To find at which pressure the lattice parameter c of BP (wurtzite) comes to 5.290 Å, within 0.006 Å, we ran calculations with GFN1-xTB in tblite. Runs are possible at 0, 1.5, 3 and 6 GPa and at no other setting.

Starting at 0 GPa, the calculation gives 5.336 Å. The value so far is too high. Since pressure usually shortens the lattice parameters, the next run moves to 1.5 GPa, which gives 5.321 Å. A straight line through the last two runs reaches the target at about 4.6 GPa. The nearest available setting is 6 GPa, which gives 5.278 Å. With the target between the results at 1.5 GPa and 6 GPa, the run at 3 GPa comes next and gives 5.306 Å. Since 3 GPa and 6 GPa are adjacent settings and their results enclose 5.290 Å without meeting the tolerance, no setting satisfies the search. The nearest result, 5.278 Å, belongs to 6 GPa. Linear interpolation between the two results suggests about 4.7 GPa for 5.290 Å.